Search among crystals that contain selenium for a specified value of the Debye temperature

A Debye temperature of 703 K, within 10 K, is sought among 11 crystals that contain selenium. For this purpose, the candidates are calculated individually with Quantum ESPRESSO at the PBEsol level. The candidates are listed below together with their volume per atom, taken from earlier calculations.

```
candidate,volume per atom (Å³)
Mg3TeSeS (P3m1),27.1
Li8SeS3 (Pm-3m),15.7
RbLaSe2 (R-3m),33.0
Na8SeS3 (Pm-3m),23.7
Zn2CdHgSe4 (R3m),25.3
In2CdSe4 (I-4),28.0
Sr3Te2Se (P-6m2),34.1
BaSeS (Cc),30.3
MgZnSeS (Pmm2),22.4
K8SeS3 (Pm-3m),33.5
Sc4SeN3 (Pm-3m),13.3
```

In earlier results for crystals that contain selenium, the volume per atom and the Debye temperature mostly change in opposite directions. This relation, limited to crystals that contain selenium, served as a guide in the search.

The calculation for RbLaSe2, chosen as the first candidate, gives 210 K. With the result below the target, Sc4SeN3 is selected next for its smaller volume per atom of 13.3 Å³. This yields 697 K. As this value lies within the tolerance of the target, the search among the crystals was concluded with this candidate.